### Picking a crystal by its Young's modulus among crystals of space group Pmn2_1

Target: a Young's modulus of 78 GPa, with a tolerance of 10 GPa, from a pool of 14 crystals of space group Pmn2_1. We calculate candidates one by one with PET-OMat-S in UPET 0.3.1. The table shows the formation energy of every candidate, taken from earlier calculations.

```
candidate  formation energy (eV/atom)
AuPdGe2                       −0.1916
Ni2SiGe                       −0.3773
CoPtSi2                       −0.5884
SrCaH4                        −0.5592
Pd2SiGe                       −0.4842
ZrRuSi2                       −0.6907
PdPtSi2                       −0.6057
NdCoB2                        −0.2185
NiCuAgSn                      −0.0001
Ru2SiGe                       −0.3781
NiPdSn2                       −0.3339
AlGaPN                        −0.4614
HfTiB2                        −0.7572
MnCoB2                        −0.4228
```

Earlier results for crystals of space group Pmn2_1 show that those with a higher formation energy mostly have a lower Young's modulus. We use this to choose the next candidate. Starting with AlGaPN, we get 152 GPa. Above the target, so a higher formation energy is next: NiPdSn2 with −0.3339 eV/atom. Result: 82 GPa. So this crystal is the one we were looking for.